I look for a maximum zone-centre phonon frequency without LO shift of 352.2 cm⁻¹, within 10.0 cm⁻¹, among 11 crystals that contain iodine. Each candidate is calculated separately with PET-OMat-S in UPET 0.3.1.

Each candidate's volume per atom, taken from earlier calculations, is shown below.

```
candidate  structure  volume per atom (Å³)
Mg2AsI          P3m1                  27.3
MgZnPI          P3m1                  29.4
MnCdPI          P3m1                  24.1
Na5I2Cl3        C2/m                  27.9
LuCuIN          P3m1                  20.1
CsSnI2Cl        Pmmm                  44.1
LiTl2SbI6      Fm-3m                  41.7
Cs2CdSnI6       P4/m                  46.2
Hf2Sn2PI        P4mm                  22.6
NiAgPI           R3m                  21.1
Pd2Sb2PI        P2_1                  22.8
```

Among crystals that contain iodine, a larger volume per atom has mostly gone with a lower maximum zone-centre phonon frequency without LO shift in earlier results. This guides my choice.

I begin with Pd2Sb2PI and get a maximum zone-centre phonon frequency without LO shift of 264.3 cm⁻¹. Below target. The next choice is LuCuIN, with a smaller volume per atom of 20.1 Å³, giving 556.2 cm⁻¹. A linear estimate gives a volume per atom of about 22.0 Å³. Among the remaining candidates, Hf2Sn2PI is closest with 22.6 Å³. It gives 233.9 cm⁻¹. The last two results, joined by a straight line, point to a volume per atom of about 21.7 Å³. I pick NiAgPI, at 21.1 Å³, and get 348.8 cm⁻¹. That matches 352.2 cm⁻¹, so the search ends here.